The question addressed here is which of 14 crystals that contain niobium reaches a phonon-limited resistivity at 300 K of 16.7 μΩ cm, with a tolerance of 0.9 μΩ cm. It is answered by calculating the phonon-limited resistivity at 300 K with PBEsol in the unnamed code, candidate by candidate.

Earlier calculations provide the Drude plasma energy for every candidate, as given in the following table.

```
candidate,structure,Drude plasma energy (eV)
TaNbW2,Heusler,8.21
NbAlC2,R-3m,4.88
NbRe2,CdI2 type,8.38
TaNbMo2,Cmmm,7.73
NbVCN,R3m,5.20
TaNbGe,P3m1,4.75
NbVC2,P-6m2,5.42
NbWMo2,P2/m,7.37
Nb3AlCu2,P4/mmm,5.27
NbAl,I4_1/amd,4.25
TaNb,P4/mmm,7.94
NbW2CN2,P3m1,4.34
NbMoSi4,C2/m,3.94
Nb3Ag,Cmmm,5.69
```

Earlier results for crystals that contain niobium show that those with a higher Drude plasma energy mostly have a lower phonon-limited resistivity at 300 K. This trend guides the choice of the next candidate.

For the first candidate, TaNbMo2, the calculation yields 5.5 μΩ cm.

With the value too low, Nb3Ag is chosen next for its lower Drude plasma energy of 5.69 eV. The calculation returns 17.1 μΩ cm.

The result is within the tolerance, and the search ends with this crystal.